We want the biaxial strain in the (001) plane at which the volume per atom of Cu (fcc) comes to 11.999 Å³, give or take 0.005 Å³, and we are finding it with PBE in VASP 6.6.1. The available settings are 0, +0.75, +1.5 and +2.25 %, and nothing in between can be run.

First up is the run at +2.25 %, which gives 12.104 Å³. So far the result is too high. Since stretching a crystal usually gives it more volume, we moved to +1.5 % next, and that gave 12.078 Å³. Right direction, not far enough yet. Going on to 0 %, we get 12.002 Å³. This meets the target of 11.999 Å³ within the tolerance, and the search is finished.

The runs above are summed up in the table that follows, in the order we ran them.

```
strain (%)  volume per atom (Å³)
2.25                      12.104
1.5                       12.078
0                         12.002
```